## Effect of biaxial strain in the (001) plane on the density of SiGeSn2 (P-4m2)

To find the biaxial strain in the (001) plane that gives SiGeSn2 (P-4m2) a density of 4.920 g/cm³ (within 0.010 g/cm³), we ran a series of r2SCAN calculations in VASP 6.6.1. For this question, the choice is limited to 0, +1.2, +2.4 and +3.6 %, since those are the only settings at which runs are possible.

Starting at +1.2 %, we obtain 4.957 g/cm³. The current value is too high, and stretching a crystal usually lowers its density. This points to +3.6 % as the next setting. The run gives 4.827 g/cm³. Fitting a straight line to the last two runs gives about +1.9 %. The nearest available setting, +2.4 %, yields 4.889 g/cm³. The target of 4.920 g/cm³ is bracketed by +1.2 % and +2.4 %, two neighbouring settings, and no available setting hits it within the tolerance. We report +2.4 % as the closest, at 4.889 g/cm³. Drawing a straight line between the two results gives a crossing at about +1.9 %.